Which of 12 carbon-doped crystals that contain nitrogen has a gap between filled and empty levels of 1.335 eV within 0.040 eV? Candidates are calculated one after the other with PBE in GPAW 26.7.0. Values of distance to the site's neighbours for each candidate, from earlier calculations, are listed below.

```
candidate  crystal structure                     defect  mean distance to neighbours (Å)
Ge5SnN8                 R-3m  C-doped, cell of 28 atoms                             2.07
NaH2N                   Fddd  C-doped, cell of 32 atoms                             1.12
Si5GeN8                   Pm  C-doped, cell of 42 atoms                             1.84
BaSi6N8                 Imm2  C-doped, cell of 30 atoms                             1.78
BN                  wurtzite  C-doped, cell of 36 atoms                             1.58
SiGe5N8                 R-3m  C-doped, cell of 28 atoms                             1.98
ZnGeN2                   R3m  C-doped, cell of 28 atoms                             1.99
Ge3N4                 P6_3/m  C-doped, cell of 28 atoms                             1.92
AlN                 wurtzite  C-doped, cell of 36 atoms                             1.97
Si3N4                  I-43d  C-doped, cell of 28 atoms                             1.83
Si2GeN4                I-42d  C-doped, cell of 28 atoms                             1.87
ScAl5N6                   R3  C-doped, cell of 24 atoms                             2.04
```

In earlier results for carbon-doped crystals that contain nitrogen, distance to the site's neighbours and gap between filled and empty levels mostly change in opposite directions. Candidates are chosen accordingly.

1. The first candidate is C-doped SiGe5N8. Its gap between filled and empty levels comes out as 0.000 eV.
2. Since the value is below the target, C-doped NaH2N is chosen next for its smaller distance to the site's neighbours of 1.12 Å. It yields 1.361 eV.

This is the required crystal. The search is complete after two runs.